Volume per atom of MgVPCl (P4/mmm) tuned by biaxial strain in the (001) plane

Goal: a volume per atom of 17.523 Å³ (within 0.030 Å³) for MgVPCl (P4/mmm), to be reached by adjusting the biaxial strain in the (001) plane. All runs used PBE in Quantum ESPRESSO. We could run the calculations at -2.25, -1.5, -0.75 and 0 %, and at no other settings.

The series began at 0 %, with a result of 17.747 Å³.
The value so far was too high. Since stretching a crystal usually gives it more volume, the next run used −1.5 %, on the side this pointed to, and gave 17.283 Å³.
A linear estimate placed the target at about −0.72 %. The run was made at −0.75 % instead, as the nearest possible setting, and gave 17.515 Å³.
That met the target within the tolerance. The search was closed after three runs.